The search covers 11 crystals of space group I4/m, looking for an elastic constant C11 of 270 GPa with a tolerance of 10 GPa. Each candidate is calculated separately with PBE in VASP.

Earlier calculations provide the mean nearest-neighbour distance of all candidates, as summarized below.

| candidate | mean nearest-neighbour distance (Å) |
|---|---|
| YAl4N5 | 1.9882 |
| Ba2CaMoO6 | 2.1473 |
| YSc4N5 | 2.2344 |
| Sc4InN5 | 2.2146 |
| Mg4ZnO5 | 2.1142 |
| Sr2PtSO6 | 1.9360 |
| Mg4ZnSe5 | 2.7165 |
| Ba2CaWO6 | 2.1542 |
| Mg4ZnS5 | 2.5820 |
| YIn4N5 | 2.3074 |
| Tl2Te5 | 2.9627 |

For crystals of space group I4/m, earlier results link a larger mean nearest-neighbour distance with a lower elastic constant C11 in most cases, which indicates where to look next.

For Tl2Te5, the first candidate, the result is 23 GPa. The next candidate, YIn4N5, has a smaller mean nearest-neighbour distance of 2.3074 Å, chosen because the last result was too low. Its result is 272 GPa. This is the crystal that matches 270 GPa, found after two runs.